## Finding a target volume per atom among crystals that contain phosphorus

Which of 10 crystals that contain phosphorus has a volume per atom of 33.36 Å³, within 0.60 Å³? We calculate the volume per atom for one candidate at a time with PBE in VASP. We already know the mean atomic mass of each candidate. The values follow.

```json
[
  {"candidate": "B3P (C2)", "mean atomic mass (u)": 16},
  {"candidate": "Ga4P3N (P3m1)", "mean atomic mass (u)": 48},
  {"candidate": "Be2SbP3 (Cmm2)", "mean atomic mass (u)": 39},
  {"candidate": "Al5GaP6 (P-4m2)", "mean atomic mass (u)": 33},
  {"candidate": "BP (Cmcm)", "mean atomic mass (u)": 21},
  {"candidate": "NiP2 (P4/mmm)", "mean atomic mass (u)": 40},
  {"candidate": "Al2PO (P-6m2)", "mean atomic mass (u)": 25},
  {"candidate": "Rb3TaP2 (P6/mmm)", "mean atomic mass (u)": 83},
  {"candidate": "Sr3P (Cu3Au type)", "mean atomic mass (u)": 73},
  {"candidate": "LiYP (P3m1)", "mean atomic mass (u)": 42}
]
```

Earlier results for crystals that contain phosphorus show that those with a higher mean atomic mass mostly have a larger volume per atom. This guides the choice of the next candidate.

For the first candidate, Al5GaP6, the calculation yields a volume per atom of 20.89 Å³. To bring the result up toward the target, we choose a higher mean atomic mass: Sr3P with 73 u, giving 33.73 Å³. This meets the target of 33.36 Å³, and the search stops after two runs.